We look for the biaxial strain in its plane at which ScInTe2S (single layer) has a mean nearest-neighbour distance of 2.703 Å. A difference of 0.002 Å is allowed. The runs use LDA in CP2K. Only a fixed set of settings can be used. These are -2, -1, 0, +1 and +2 %.

The first setting is 0 %. It gives 2.722 Å.

From physics we know that stretching a crystal usually moves its atoms apart. The current value is too high, so we move to -1 %. The result is 2.712 Å.

Fit a straight line to the last two points. It predicts the target at about -1.9 %. So we try -2 %, which gives 2.703 Å.

This is close enough to 2.703 Å. The search ends after three runs.

All runs described above are listed here in order.

```
strain (%)  mean nearest-neighbour distance (Å)
0                                         2.722
-1                                        2.712
-2                                        2.703
```